At which strain along [001] under uniaxial stress does the mean nearest-neighbour distance of Co (fcc) come to 2.3983 Å, within 0.0010 Å? This is determined with LDA in VASP. Computations were restricted to -3, -2, -1 and 0 %.

The calculation at 0 % comes first and gives 2.4201 Å. The value so far is too high. Since stretching a crystal usually moves its atoms apart, the next setting is -1 %, which gives 2.4118 Å. A straight line through the last two runs reaches the target at about -2.6 %. The nearest available setting, -3 %, gives 2.3979 Å. With 2.3979 Å at -3 %, the target of 2.3983 Å is reached after three runs.

For reference, the complete sequence of runs is tabulated below.

\begin{tabular}{lr}
\hline
strain (\%) & mean nearest-neighbour distance (Å) \\
\hline
0 & 2.4201 \\
-1 & 2.4118 \\
-3 & 2.3979 \\
\hline
\end{tabular}